The task is to determine the strain along [0001] under uniaxial stress that brings the density of ZrTaNb2N4 (P-6m2) to 9.695 g/cm³, allowing a deviation of 0.020 g/cm³. Each run is an r2SCAN calculation in VASP. Consider only -3, -1.5, 0, +1.5 and +3 %, since runs at any other setting are not possible here.

The first run, at 0 %, gives 9.742 g/cm³.

The value so far is too high. Since stretching a crystal usually lowers its density, the next setting is +3 %. It gives 9.560 g/cm³.

Between 0 % and +3 % the value passes the target, so the next setting is +1.5 %. The result is 9.651 g/cm³.

The target 9.695 g/cm³ is bracketed by the adjacent settings 0 % and +1.5 %, but no setting gives a result within the tolerance. Of the two, +1.5 % is closer, at 9.651 g/cm³. A linear estimate places the target at about +0.8 %.